### Candidates for a given band gap among crystals of space group P3m1 that contain sulfur

Among 15 crystals of space group P3m1 that contain sulfur, a crystal with a band gap of 2.997 eV, within 0.070 eV, is sought. Candidates are calculated one after the other with PBE0 in VASP 6.6.1. Before the values were calculated, the structures were relaxed with PBE. The table below lists the known mean atomic mass of each candidate.

```
candidate   mean atomic mass (u)
MgCd3Te2S2                  85.1
CdPbSeS                    107.7
Zn5PbS6                     60.5
Cd4TeSe2S                   95.9
Zn5HgS6                     60.0
MgCd3Se2S2                  72.9
MgHg3Te2S2                 118.2
Zn5CdS6                     52.6
NaLiS2                      23.5
LiGaSeS                     46.9
Zn6TeS5                     56.7
MnZn4S5                     47.7
HgPbSeS                    129.7
MnCd4S5                     66.5
Mg2SeS                      39.9
```

Earlier results for crystals of space group P3m1 that contain sulfur show that those with a higher mean atomic mass mostly have a smaller band gap. This trend is used to guide the choice of candidates. A first calculation was made for MnCd4S5, giving 2.388 eV. To bring the result up, a candidate with a lower mean atomic mass is needed. The next calculation is for LiGaSeS, with a mean atomic mass of 46.9 u, and gives 2.383 eV. Contrary to the rule of thumb, LiGaSeS gave a value further from the target, which shows that the mean atomic mass does not decide the matter alone. The search was then continued. Since the result was too low, NaLiS2 was chosen next for its lower mean atomic mass of 23.5 u. A value of 2.991 eV was obtained. Since this crystal meets the target, it is taken as the result of the search, which required three runs.